# Picking out a crystal of wanted degree of spin polarisation near the Fermi level from crystals that contain copper

Target: a degree of spin polarisation near the Fermi level of 8.8 %, within 2.0 %, from a pool of 10 crystals that contain copper. Each run covers one candidate, using optB88-vdW in VASP 6.6.1. The structures had been relaxed beforehand with PBEsol.

For guidance, the known mean atomic mass of every candidate is listed here.

| candidate | structure | mean atomic mass (u) |
|---|---|---|
| Cu2PtRh | P3m1 | 106.27 |
| CoNi6Cu | P4/mmm | 59.33 |
| CoCuAg2 | P2/m | 84.55 |
| CoNiCuPt | Pmmm | 94.06 |
| CoNi2Cu | P2/m | 59.97 |
| Ce2CuO4 | I4/mmm | 58.25 |
| CoCu | WC type | 61.24 |
| LaNi4Cu | P-6m2 | 72.87 |
| AlCo2Cu2 | Imm2 | 54.39 |
| CoCu3 | P-6m2 | 62.39 |

Guiding the search is a trend seen earlier in crystals that contain copper, whose members with a higher mean atomic mass mostly show a lower degree of spin polarisation near the Fermi level.

The first candidate is AlCo2Cu2, with a degree of spin polarisation near the Fermi level of 37.7 %. Too high. Moving to a higher mean atomic mass, we try LaNi4Cu (72.87 u) and get 29.6 %. The value lies above the target. Next is CoCuAg2, whose mean atomic mass of 84.55 u is higher, and it gives 66.3 %. With CoCuAg2, the value moved away from the target despite the rule of thumb. Since mean atomic mass does not settle it alone, the search continues. With the result too high, we turn to Cu2PtRh, which has a higher mean atomic mass (106.27 u). Result: 9.5 %. With this result, the crystal that was looked for is found after four runs.